The task is to find which of 12 films with (0001) faces has a work function of 4.10 eV, within 0.05 eV. The work function is calculated for one candidate at a time, with PBEsol in VASP. The mean nearest-neighbour distance of every candidate is known from earlier calculations. It is listed below.

```
candidate     crystal structure                     film  mean nearest-neighbour distance (Å)
Ag3Au(0001)                   –   9 Å, Ag at the surface                                2.857
Li2Mn(0001)                   –  15 Å, Mn at the surface                                2.865
Tb(0001)                    hcp                    5.6 Å                                3.308
Mg(0001)                    hcp                    5.2 Å                                3.175
Sb3As(0001)                   –  15 Å, As at the surface                                2.864
MgTl2(0001)                   –   7 Å, Tl at the surface                                2.960
Fe3Sn(0001)            P6_3/mmc                    4.3 Å                                2.452
TiW2(0001)            CdI2 type                   11.0 Å                                2.602
Al3Cu2(0001)              P-3m1                   10.0 Å                                2.487
Cu(0001)                    hcp                   12.5 Å                                2.514
TiCoO3(0001)                R-3                   13.8 Å                                1.887
Ti3Ag(0001)            P6_3/mmc                    9.6 Å                                2.798
```

The candidates are films with (0001) faces. For such films with (0001) faces, earlier results link a larger mean nearest-neighbour distance with a smaller work function in most cases. The choice relies on this link.

1. The first candidate is Mg(0001). Its work function comes out at 3.81 eV.
2. That is too low. The next candidate has a smaller mean nearest-neighbour distance. It is MgTl2(0001), with a mean nearest-neighbour distance of 2.960 Å. It gives 3.69 eV.
3. Against the rule of thumb, MgTl2(0001) moved the value away from the target. The mean nearest-neighbour distance does not settle everything. The search carries on. Since the value lies below the target, I choose a crystal with a smaller mean nearest-neighbour distance. This is TiW2(0001) (2.602 Å), which gives 4.13 eV.

That is the crystal looked for. No further candidates are needed.